The target here is a band gap of 2.32 eV for CaZnO2 (P3m1), accepted within 0.01 eV. Runs at different values of the biaxial strain in the (0001) plane are calculated with PBEsol in VASP until one meets it. The set of settings for which runs can be carried out is fixed to -2, -1, 0, +1 and +2 %.

Starting at 0 %, the calculation returns 2.24 eV. That is lower than needed. To find out which way to go, a second run is made at -1 %, with the result 2.28 eV. From the last two runs, a linear estimate puts the target at about -2.0 %. The run is made at -2 %, the nearest available setting, and gives 2.32 eV. With this result inside the tolerance, the workflow stops, having used three runs in total.